Using PBE in VASP, I looked for the share of As replaced by P that brings the lattice parameter c of Al5GaAs6 (Pmm2) to 5.51 Å, to within 0.01 Å. I should say that runs are possible at 0, 16.7, 66.7, 83.3 and 100 % and at nothing in between.

The first run, at 0 %, gave 5.73 Å. Next comes 66.7 %, with a result of 5.58 Å. The reason for this choice is that the first run, at an end of the available settings, gave a value that was too high, which leaves only one side open. The linear estimate from the two latest runs is about 98 %. At 100 %, the nearest setting available, the result was 5.50 Å. With 5.50 Å at 100 %, the target is met. In all, this took three runs.